Searching crystals of space group Ia-3 for a target mean nearest-neighbour distance

Which of 8 crystals of space group Ia-3 had a mean nearest-neighbour distance of 2.4321 Å, within 0.0200 Å? To find out, we calculated the mean nearest-neighbour distance of one candidate at a time, using PBE in Quantum ESPRESSO 7.5. We already had the mean atomic mass of all candidates, as shown in the table below.

| candidate | mean atomic mass (u) |
|---|---|
| Ge | 73 |
| In2O3 | 56 |
| V2O3 | 30 |
| Ga2O3 | 37 |
| Sc2O3 | 28 |
| Al2O3 | 20 |
| La2O3 | 65 |
| Mn2O3 | 32 |

Our choice was guided by earlier results for crystals of space group Ia-3. In those, a higher mean atomic mass had mostly come with a larger mean nearest-neighbour distance.

The search started with V2O3. The calculation gave 1.9706 Å. Too low. We moved to a crystal with a higher mean atomic mass and chose Ge, at 73 u. Its result was 2.4767 Å. From a linear estimate through the last two points, the target lay near a mean atomic mass of 69 u. The nearest candidate left was La2O3, with 65 u. Its result was 2.4297 Å. Its result fell within the tolerance of the target, and we ended the search after three runs.